At which biaxial strain in the (0001) plane does the density of Si2Ge (P-3m1) reach 3.524 g/cm³, give or take 0.010 g/cm³? Calculations with PBEsol in GPAW 26.7.0 can answer that. The possible settings are -3.6, -2.4, -1.2 and 0 %. Runs at other values are not an option.

At 0 %, the first calculation comes out at 3.396 g/cm³. Physics gives a clear hint here, since stretching a crystal usually lowers its density. As the value so far is too low, the next step is -2.4 %, which yields 3.526 g/cm³. With this result inside the tolerance, the search is complete after two runs.